## Screening crystals of space group P4/mmm for a target maximum zone-centre phonon frequency without LO shift

To find which of 13 crystals of space group P4/mmm has a maximum zone-centre phonon frequency without LO shift of 187.6 cm⁻¹ within 30.0 cm⁻¹, candidates are calculated one at a time with SCAN in VASP 6.6.1.

For each candidate, the mean atomic mass is already known:

```
candidate   mean atomic mass (u)
Ba2ZrPbO6                     67
Pb2TeS                       144
AgAu2N                       129
CaZrAl2O6                     28
TaNb                         137
SnPb3Te3Se                   150
YScN2                         40
GaAlN2                        31
MgZrAl2O6                     27
TiAl                          37
ScAlN2                        25
ZrAl2PbO6                     45
YAlN2                         36
```

For crystals of space group P4/mmm, earlier results suggest that the maximum zone-centre phonon frequency without LO shift is mostly lower where the mean atomic mass is higher. The choice of candidates follows this trend.

1. The first candidate is TiAl, with a maximum zone-centre phonon frequency without LO shift of 270.9 cm⁻¹.
2. That is too high, so a crystal with a higher mean atomic mass comes next: ZrAl2PbO6, whose mean atomic mass is 45 u. It gives 825.9 cm⁻¹.
3. Contrary to the rule of thumb, ZrAl2PbO6 took the value further from the target. The mean atomic mass is evidently not the only factor, and the search goes on. Since the value is too high, the search turns to a higher mean atomic mass, choosing SnPb3Te3Se (150 u). It gives 130.4 cm⁻¹.
4. Joining the last two results with a straight line points to a mean atomic mass of roughly 141 u. Of those left, Pb2TeS, at 144 u, is nearest. It gives 89.5 cm⁻¹.
5. The result for Pb2TeS moved away from the target, against the rule of thumb, so the mean atomic mass is not all that counts. The search continues. To bring the value up, a crystal with a lower mean atomic mass is chosen: AgAu2N, at 129 u. It gives 510.5 cm⁻¹.
6. On a straight line through the two latest results, the target corresponds to a mean atomic mass near 141 u. Next is TaNb, the closest of those left at 137 u. It gives 172.8 cm⁻¹.

Since the value is within the tolerance, this crystal is the answer, and no further crystals need to be checked.